For Co7Pd3 (P3m1), the strain along [1-100] under uniaxial stress is sought at which the transverse strain equals -0.230 % within 0.030 %. The search uses PET-OMat-S as implemented in UPET. Calculations can be run only at the following settings: -1, -0.5, +0.5 and +1 %.

Starting at +0.5 % yields -0.145 %. It is known that a crystal that is stretched in one direction usually shrinks across it. With the present value too high, the search therefore moves to +1 %, which returns -0.289 %. No setting meets the tolerance. The target of -0.230 % lies between the results for the neighbouring settings +0.5 % and +1 %, but neither is close enough. The nearer is +1 %, at -0.289 %. A straight line between the two results reaches the target at about +0.80 %.